Finding a crystal with a chosen maximum zone-centre phonon frequency without LO shift among crystals of four elements

Our question: which of 13 crystals of four elements has a maximum zone-centre phonon frequency without LO shift of 420.5 cm⁻¹, within 30.0 cm⁻¹? We calculate the maximum zone-centre phonon frequency without LO shift for one candidate at a time, with r2SCAN in the unnamed plane-wave code.

The mean atomic mass needs no new calculation. Here are the known values for all candidates.

```
candidate   structure  mean atomic mass (u)
Mg2GaIn3O8       R-3m                  42.2
ScAlIn2O4       P-3m1                  45.7
NbMnAlCo        F-43m                  58.4
AlCuPbAs2        Pmmm                  89.5
Sn8Te4SeS3       R-3m                 102.2
KLaTi2O6        Fm-3m                  37.0
Zr2HfTiS8       I-42m                  55.4
Sc2GaInN4        P3m1                  41.3
KNaTa2O6       P4/mmm                  52.0
K2TaNbO6        Fm-3m                  44.8
Hf2GeSnO8        Immm                  56.4
NbWSi3Ge         P4mm                  72.3
Ca2SiGeN4         I-4                  29.6
```

Among crystals of four elements, a higher mean atomic mass mostly goes with a lower maximum zone-centre phonon frequency without LO shift. This guides our choice.

First up: ScAlIn2O4. We get a maximum zone-centre phonon frequency without LO shift of 644.3 cm⁻¹.

Too high, so the next pick has a higher mean atomic mass. That is NbMnAlCo, at 58.4 u, and it comes out at 340.9 cm⁻¹.

Fit a straight line to the last two points. The target falls at a mean atomic mass of roughly 55.1 u. We pick Zr2HfTiS8 (55.4 u), the nearest one left. We get 405.9 cm⁻¹.

We have found the crystal we were looking for. The search is over.